Search over share of S replaced by Se for a chosen density of TaCu3S4 (P-43m)

Goal: find the share of S replaced by Se that brings the density of TaCu3S4 (P-43m) to 5.145 g/cm³, give or take 0.060 g/cm³. Method: PBE, code: VASP. The setup allows runs at 0, 25, 50, 75 and 100 % and at nothing in between.

Starting point: 100 %, which gives 6.044 g/cm³. Because the first run already used an extreme setting and its value was too high, the search can only move in one direction. We tried 75 % next, which gives 5.775 g/cm³.

Fitting a straight line to the last two runs gives an estimate of about 16 %. We take 25 %, as close as we can get, and obtain 5.171 g/cm³. The result lies within the tolerance, and we stop the search at this point.

The table below collects every run mentioned so far, kept in the order it was carried out.

| share replaced (%) | density (g/cm³) |
|---|---|
| 100 | 6.044 |
| 75 | 5.775 |
| 25 | 5.171 |